The aim is to find the share of Si replaced by Ge at which the lattice parameter c of Si4SnC5 (I-4m2) reaches 22.976 Å, within 0.040 Å. This is determined by calculations with MACE-MPA-0 in MACE. Calculations are available only at the following settings: 0, 25, 62.5, 87.5 and 100 %.

Starting at 100 %, the value obtained is 23.728 Å. With the first run placed at the limit of the range and its value above the target, the choice of direction is fixed. The workflow proceeds to 62.5 %, for which the result is 23.542 Å. Moving in the same direction as before, the next run is made at 25 %. It gives 23.164 Å. A linear estimate based on the last two results places the target near 6 %. The run is made at the closest available setting, 0 %, and yields 22.954 Å. This value agrees with the target of 22.976 Å within the tolerance, so no further run is required.

The table below lists each of the runs described above in the sequence in which they were carried out.

```
share replaced (%)   c (Å)
100                 23.728
62.5                23.542
25                  23.164
0                   22.954
```